Aim of this series: the pressure giving Sb4P3I3 (Pm) a change in volume per atom of -4.9 % within 0.5 %, found from runs with WC in SIESTA. Settings available for the runs: 1, 2, 3 and 4 GPa. Nothing in between could be run.

Started at 2 GPa. Result: -6.0 %.

Since the value was too low and one run gave no direction, the next run was placed at 1 GPa. Result: -3.5 %. No setting met the target of -4.9 %. The neighbouring settings 1 GPa and 2 GPa bracketed it, but neither result was within the tolerance. The closest was 2 GPa, with -6.0 %. A straight line between the two results reached the target at about 1.6 GPa.